# Search over biaxial strain in the (001) plane for a chosen volume per atom of AlGaInP3 (Imm2)

Using GFN1-xTB in tblite, I searched for the biaxial strain in the (001) plane at which AlGaInP3 (Imm2) has a volume per atom of 23.32 Å³, to within 0.03 Å³. The available runs cover 0, +1, +2 and +3 % and nothing in between.

Starting at 0 %, I obtain 23.14 Å³.

With the value too low, I used what is known from physics: stretching a crystal usually gives it more volume. That pointed me to +1 %, and the run gave 23.33 Å³.

That is within the tolerance, so I ended the search here after two runs.